Calculations with PBEsol in VASP, made one candidate at a time, are used to find which of 10 crystals of space group Pmm2 that contain oxygen reaches a volume per atom of 13.292 Å³, within 0.400 Å³.

What we do know beforehand is the mean atomic mass of every candidate, as follows.

| candidate | mean atomic mass (u) |
|---|---|
| BaZrSnPbO6 | 65.0 |
| TiTlSeO | 86.8 |
| GaCuSn2O6 | 46.7 |
| NaZr2AlO6 | 32.8 |
| SrSn2PbO6 | 62.8 |
| ZrPbBi2O6 | 81.2 |
| VAgSeO | 63.4 |
| CsGaTeO | 86.6 |
| K2Ga2TeSO2 | 51.2 |
| Sr2TaBiO6 | 66.1 |

Earlier results for crystals of space group Pmm2 that contain oxygen show that those with a higher mean atomic mass mostly have a larger volume per atom as well, which helps to guide the choice.

The search opens with ZrPbBi2O6, and the result is 17.159 Å³. The last result is too high. Going to a lower mean atomic mass means Sr2TaBiO6, with 66.1 u, and its result is 16.657 Å³. Since the value is above the target, a crystal with a lower mean atomic mass comes next. K2Ga2TeSO2, whose mean atomic mass is 51.2 u, yields 22.755 Å³. Contrary to the rule of thumb, K2Ga2TeSO2 takes us further from the target, a reminder that the mean atomic mass is not the whole story. We carry on. To bring the value down, the next choice has a lower mean atomic mass: NaZr2AlO6, at 32.8 u, giving 13.312 Å³. This crystal is the one the search set out to find.